Out of 12 crystals that contain cadmium, which one comes to a band gap of 0.7 eV, within 0.1 eV? We check the candidates one after another with G0W0@PBE in VASP 6.6.1. These calculations start from structures that had already been relaxed with another method, r2SCAN. Each candidate's mean atomic mass is known in advance, as the table shows:

```
candidate    structure  mean atomic mass (u)
Mg2ZnCdSeS3         Cm                 50.19
BaCdPF          P4/nmm                 74.93
CdTe          wurtzite                120.00
V2Cd2O7           C2/m                 39.88
ZnCdSi2O6           R3                 33.00
MgZn2CdO4           Pm                 41.43
SrMgCdBiSb        P3m1                111.02
CaCd2As2         P-3m1                 82.95
ZnCdSn2O6           R3                 51.12
CdSe          wurtzite                 95.69
CdP2            Pna2_1                 58.12
Zn2CdO3          I-4m2                 48.53
```

Earlier results for crystals that contain cadmium offer a useful guide: those with a higher mean atomic mass mostly have a smaller band gap.

First up is Zn2CdO3, and its band gap is 0.9 eV. That is too high, so the next pick has a higher mean atomic mass: ZnCdSn2O6, at 51.12 u. It gives 2.6 eV. With ZnCdSn2O6, the value moved away from the target rather than toward it. The mean atomic mass is a guide, not the whole answer, so we carry on. Since the result exceeds the target, I choose CaCd2As2, with a higher mean atomic mass of 82.95 u. It yields 0.7 eV. This crystal fits the target of 0.7 eV, and the search ends here.